# Finding the biaxial strain in the (001) plane that gives Al4NiCuW2 (P4/mmm) a chosen density of states near the Fermi level

For Al4NiCuW2 (P4/mmm), the task is to find the biaxial strain in the (001) plane at which the density of states near the Fermi level equals 0.926 states/eV per atom to within 0.010 states/eV per atom. The runs below are PBEsol calculations done in GPAW. The runs can only be made at the following settings: -0.8, 0, +0.8 and +1.6 %.

The first run, at +0.8 %, gives 0.751 states/eV per atom. This is too low, and a single run does not show which way to go. So a second run is made at 0 %. It gives 0.831 states/eV per atom.

If we draw a straight line through the last two results, it meets the target at roughly -0.95 %. We use the closest setting, -0.8 %, and obtain 0.922 states/eV per atom. This is within the tolerance, so the search ends after three runs.